### Tuning the lattice parameter a of Al2O3 (R-3c) by share of Al replaced by Ti

To pin down the share of Al replaced by Ti at which Al2O3 (R-3c) had a lattice parameter a of 4.8075 Å, within 0.0100 Å, a series of MACE-MPA-0 runs was made in MACE. Only a fixed set of settings was available for the simulations: 0, 25, 50, 75 and 100 %.

The initial run was made at 100 % and gave 5.0357 Å. The first run had used the setting at one end of the range, and its value came out too high. That left only settings on one side, so the next run used 50 %, which gave 5.0007 Å. Since the last step had not gone far enough, a run at 25 % followed. It gave 4.8998 Å. A straight line through the last two runs reached the target at about 2 %. The nearest available setting was 0 %, which gave 4.8035 Å. The value was within the tolerance of the target, which ended the search after four runs.